Selection of a crystal with a given band gap from a set of crystals of three elements

The task is to identify which of 13 crystals of three elements has a band gap of 4.74 eV within 0.20 eV. Candidates are calculated one after another with r2SCANh, using VASP. Prior to these calculations, all structures had been relaxed with PBEsol. The table below summarizes the mean atomic mass of each candidate, which does not need to be calculated.

```
candidate                   mean atomic mass (u)
ZrNiSn (half-Heusler)                       89.5
MgGeAs2 (I-42d)                             61.7
ScTaO4 (P2/c)                               48.3
AlIn3N4 (P3m1)                              53.4
In4Sb3As (P-43m)                           112.4
RbCaBr3 (cubic perovskite)                  73.1
K2HCl (P4/mmm)                              28.7
ZrTeO4 (Cmmm)                               47.1
ScInN2 (P3m1)                               46.9
ZnGeAs2 (I-42d)                             72.0
ZrTiO4 (Cmmm)                               33.8
ZrHfO4 (I4_1/a)                             55.6
Ga3SbAs2 (P3m1)                             80.1
```

Among crystals of three elements, earlier results indicate that the band gap is mostly smaller where the mean atomic mass is higher. This trend was used in selecting candidates. The search is started with In4Sb3As, which gives 0.44 eV. A crystal with a lower mean atomic mass is required because the result lies below the target. MgGeAs2, with a mean atomic mass of 61.7 u, is calculated next and gives 1.64 eV. With the result below the target, K2HCl is selected next for its lower mean atomic mass of 28.7 u. This yields 4.82 eV. As this value lies within the tolerance of the target, the search among the crystals was concluded with this candidate.